### Number of layers and the minimum direct gap of CdCl2 (R-3m)

For CdCl2 (R-3m), the question was at which number of layers its minimum direct gap would equal 3.94 eV, within 0.02 eV. It was answered with vdW-DF-cx calculations run in Quantum ESPRESSO 7.5. Relaxed structures were taken from prior r2SCAN+D3(BJ) calculations. The calculations could be set up only at the following settings: 1, 2, 3 and 5 layers.

The first calculation was done at 5 layers and gave 3.61 eV.

Starting from an extreme setting gave a value that was too low. With every remaining setting on one side, 3 layers was tried next, and the result was 3.67 eV.

Continuing the same way, the next run was made at 2 layers, giving 3.75 eV.

The step had been in the right direction but too short. A run at 1 layer, further along, gave 3.95 eV.

Since this lay within the tolerance, the search was complete.